# Picking a crystal by its Debye temperature from crystals of four elements

The goal is a Debye temperature of 417 K, to within 20 K, among 14 crystals of four elements. Candidates are calculated one after another with PET-OMat-S in UPET 0.3.1. Earlier calculations give the following mean nearest-neighbour distances for the candidates.

```
candidate,structure,mean nearest-neighbour distance (Å)
Ti2V2PdSi3,Pm,2.47
Ag4TeSe3S2,Cm,2.66
MgCd3Co2O6,P31m,2.04
Na2CoSnO4,C2/m,2.19
Zr2NbCN2,I4mm,2.25
TaCr2WP4,Amm2,2.38
BaSrHf2O6,P4/mmm,2.26
MnFeCoPd,P4mm,2.53
AlB2PN2,P3m1,1.66
Zr2Hf4C5N,Cm,2.31
HfTiW2Si4,Pm,2.52
Rb2GaTlCl6,P4/mmm,2.82
Co2Ni2PdPt3,Amm2,2.63
FeCoNi2Pt4,Pmmm,2.64
```

Earlier results for crystals of four elements show that those with a larger mean nearest-neighbour distance mostly have a lower Debye temperature. This guides the choice of candidates. Na2CoSnO4 comes first and gives 488 K. Since that is too high, Zr2Hf4C5N, with a larger mean nearest-neighbour distance of 2.31 Å, is next. Result: 567 K. The result for Zr2Hf4C5N moved away from the target, against the rule of thumb, so the mean nearest-neighbour distance is not all that matters. Since that is too high, Co2Ni2PdPt3, with a larger mean nearest-neighbour distance of 2.63 Å, is next. Result: 349 K. From the last two results, a linear estimate puts the target near a mean nearest-neighbour distance of 2.53 Å. The next candidate is therefore MnFeCoPd, with 2.53 Å. It gives 344 K. Against the rule of thumb, the value for MnFeCoPd is further from the target. The mean nearest-neighbour distance is clearly not the whole story. Since that is too low, Ti2V2PdSi3, with a smaller mean nearest-neighbour distance of 2.47 Å, is next. Result: 443 K. Too high, so next comes a crystal with a larger mean nearest-neighbour distance: HfTiW2Si4, at 2.52 Å. It gives 409 K. It meets the target 417 K, and the search ends with this crystal.